This search looked for the pressure that brought the volume per atom of Be2C (Fm-3m) to 5.91 Å³, with a tolerance of 0.04 Å³, using PBEsol in the unnamed plane-wave code. The set of settings at which runs could be made was restricted to -2, 0, 0.9, 2.1, 4.5, 9, 15, 22.5 and 30 GPa.

The first run, at 0 GPa, gave 6.67 Å³. Because pressure lowers the volume per atom, a result that was too high indicated which side to search next. The workflow ran 9 GPa and obtained 6.41 Å³.

The last two runs, joined by a straight line, pointed to about 26.31 GPa. At 30 GPa, the closest available setting, the result was 5.93 Å³. This met the tolerance, and no further runs were needed. In total, three runs were made.

The table below lists every run described above, in the order in which it was carried out.

```
pressure (GPa)  volume per atom (Å³)
0                               6.67
9                               6.41
30                              5.93
```